**Search over biaxial strain in the (111) plane for the in-plane stress of Ba2ZrPbO6 (Fm-3m)**

Target: an in-plane stress of -3.9 GPa for Ba2ZrPbO6 (Fm-3m), within 0.4 GPa. Setting varied: biaxial strain in the (111) plane. Method: PBEsol in VASP. The data set covers -1.5, -0.75, +0.75 and +1.5 % and no other settings.

The first run, at -0.75 %, gives -2.0 GPa. The value so far is too high. Since more stretching needs more tensile stress, the next run uses -1.5 %. It gives -4.0 GPa.

This is close enough to -3.9 GPa. The search is complete. The runs can be interpolated. This puts exactly -3.9 GPa at about -1.462 %.